**Finding a crystal with a target Young's modulus among crystals of four elements**

Which of 12 crystals of four elements has a Young's modulus of 262.59 GPa, within 7.00 GPa? We calculate the Young's modulus of one candidate at a time with PET-OMAD-S in UPET 0.3.1.

From earlier calculations, the volume per atom of each candidate is known. The values are as follows.

```
candidate	structure	volume per atom (Å³)
Al6GaBAs8	P-42m	21.581
Sc3GaIn2N6	P31m	14.024
Al2Cu2Se3S	C2	20.410
B4Sb2AsP	R3m	15.127
ZrSi4GeN8	Pm	11.854
MgZnSi2O6	R3	8.934
K3La2YTe6	C2/m	36.553
Y4Pd4SiBi	P4/m	20.988
K4Li4Te3S	I4mm	27.228
CaYGeH	P-6m2	21.524
Cd6Sn2TeSe7	Pm	23.870
GaAg2BSe4	I-4	21.404
```

The search draws on a trend in earlier results for crystals of four elements. Those with a larger volume per atom mostly show a lower Young's modulus.

For Al2Cu2Se3S, the first candidate, the calculation returns 74.38 GPa. The result falls short. The next candidate, ZrSi4GeN8, has a smaller volume per atom of 11.854 Å³ and yields 162.04 GPa. Since the value lies below the target, we choose MgZnSi2O6 for its smaller volume per atom, 8.934 Å³. Its result is 259.52 GPa. This is the crystal the search is after, found after three runs.